There are 15 crystals that contain caesium to choose from. We want one with a minimum direct gap of 4.3 eV, give or take 0.2 eV. Each candidate is calculated in turn with PBE in Quantum ESPRESSO. The mean atomic mass of every candidate is already known. The table lists it.

```
candidate            mean atomic mass (u)
Cs2TiF6 (P-3m1)                      47.5
CsAu2Cl3 (Cmcm)                     105.5
Cs2PdCl6 (Fm-3m)                     65.0
CsNaF2 (R-3m)                        48.5
CsScHf2O6 (P4/mmm)                   63.1
Cs2CdHgCl6 (Fm-3m)                   79.2
CsInWMoO8 (P3m1)                     54.6
Cs2TlPb3I9 (P-3m1)                  148.9
Cs2Mg3SeN2 (P6/mmm)                  55.7
CsAsF6 (R-3)                         40.2
CsKH4SO5 (Cm)                        24.0
Cs4PbI6 (R-3c)                      136.4
Cs2SnI3Cl3 (R3m)                     96.8
Cs2HF (R-3m)                         71.5
Cs2YInBrCl5 (I4mm)                   72.7
```

The choice follows a trend seen in earlier results for crystals that contain caesium. In these crystals, the minimum direct gap mostly falls as the mean atomic mass rises. A higher mean atomic mass usually means a smaller minimum direct gap.

1. The first candidate is CsScHf2O6. Its minimum direct gap comes out at 2.1 eV.
2. To bring the value up, we need a lower mean atomic mass. CsKH4SO5 has 24.0 u and gives 4.3 eV.

That is close enough to 4.3 eV. The search among the crystals ends here.